# Searching among crystals of the Cu3Au type for a target lattice parameter a

The question is which of 11 crystals of the Cu3Au type reaches a lattice parameter a of 3.901 Å, to within 0.040 Å. Each candidate is calculated in turn using HSE06 in VASP 6.6.1.

Below, the table lists the mean atomic mass of each candidate, which is already known.

| candidate | mean atomic mass (u) |
|---|---|
| Ag3Hg | 131 |
| BaPb3 | 190 |
| SrPb3 | 177 |
| AlPt3 | 153 |
| Au3Rh | 173 |
| YPb3 | 178 |
| TiAl3 | 32 |
| ZnAg3 | 97 |
| CaPb3 | 165 |
| Zn3Sn | 79 |
| CdAg3 | 109 |

Earlier results for crystals of the Cu3Au type show that those with a higher mean atomic mass mostly have a larger lattice parameter a. This was used to guide the choice of the next candidate.

The first calculation, for Au3Rh, gives 4.042 Å.

Too high, so a crystal with a lower mean atomic mass is tried: AlPt3, at 153 u, which gives 3.880 Å.

This crystal meets the target within the tolerance, which ended the search after two runs.